Our task is to locate the strain along [001] under uniaxial stress that brings the volume per atom of Ta3Nb2VAs3P3 (C2) to 16.06 Å³, within 0.02 Å³, by means of PBEsol calculations in VASP. The search is restricted to the settings at which runs can be performed, namely 0, +1.5, +3 and +4.5 %.

At 0 %, the initial run gives 15.95 Å³. We know from physics that stretching a crystal usually gives it more volume. With the present value too low, the appropriate next setting is +3 %, and the calculation there gives 16.19 Å³.

A linear estimate from the last two results places the target near +1.4 %. We therefore run at +1.5 %, the nearest setting available, and obtain 16.07 Å³. This agrees with the target within the tolerance, and the search concludes.